Among 8 crystals of space group Fm-3m that contain platinum, we search for one whose shear modulus is 27.7 GPa within 1.0 GPa. The candidates are calculated one by one with EAM, using LAMMPS 22 Jul 2025.

The table below gives the volume per atom for each candidate, taken from earlier calculations.

```
candidate  volume per atom (Å³)
FeNi6Pt                  11.069
CoNi6Pt                  11.129
Al7Pt                    15.710
Cu6AuPt                  12.375
AuPt7                    15.286
Au7Pt                    16.724
CuPt7                    14.478
FeCo6Pt                  11.393
```

In crystals of space group Fm-3m that contain platinum, as earlier results show, the shear modulus mostly decreases as the volume per atom becomes larger. This served as our guide in the search.

Our first candidate, CuPt7, gives a shear modulus of 73.8 GPa. The result is above the target. We therefore pick Au7Pt, whose volume per atom is larger at 16.724 Å³, and obtain 28.4 GPa. This crystal therefore meets the requirement, which completes the search after two runs.